Which strain along [11-20] under uniaxial stress gives CaCN2 (R-3m) the wanted transverse strain

Runs with PET-OMat-S in UPET determine at which strain along [11-20] under uniaxial stress the transverse strain of CaCN2 (R-3m) equals 0.304 %, within 0.050 %. Only the settings -2.4, -1.2, +1.2 and +2.4 % are available for runs.

At +2.4 %, the first calculation yields -0.510 %.

The value so far is too low. Since a crystal that is stretched in one direction usually shrinks across it, the search moves to +1.2 %, which gives -0.260 %.

The last two runs, joined by a straight line, point to roughly -1.5 %. At -1.2 %, the nearest available setting, the result is 0.272 %.

The result matches the target of 0.304 % within the tolerance, and the search stops after three runs.